### Cu2AsCl (P3m1): adjusting the pressure to set the Fermi velocity

To find the pressure at which Cu2AsCl (P3m1) has a Fermi velocity of 4.761 ×10⁵ m/s (within 0.020 ×10⁵ m/s), I ran r2SCAN calculations in GPAW. We can run the calculations at 0, 1.5, 3 and 4.5 GPa and at no other setting.

I started at 3 GPa, which gives 4.925 ×10⁵ m/s. The value is above the target. With a single point the direction is unknown, so I tried 0 GPa next, which gives 4.598 ×10⁵ m/s. Drawing a straight line through the last two results gives roughly 1.5 GPa. The next run is at 1.5 GPa, the nearest available setting, and gives 4.762 ×10⁵ m/s. That is within the tolerance, so the search stops here.

For reference, this is the full list of runs, in the sequence they were carried out:

| pressure (GPa) | mean Fermi velocity (×10⁵ m/s) |
|---|---|
| 3 | 4.925 |
| 0 | 4.598 |
| 1.5 | 4.762 |